Problem: find the pressure for which the mean nearest-neighbour distance of Al6Sb2As3P (Cm) is 2.424 Å, within 0.004 Å. Method: calculations with PET-OMAD-S, carried out in UPET. We are restricted to runs at 0, 2, 4 and 8 GPa.

Starting at 8 GPa, we obtain 2.386 Å. It is known that pressure usually brings the atoms closer together. Since the value so far is too low, this points the search toward 4 GPa, and that setting gives 2.422 Å. That result is close enough to 2.424 Å, and the search stops after two runs.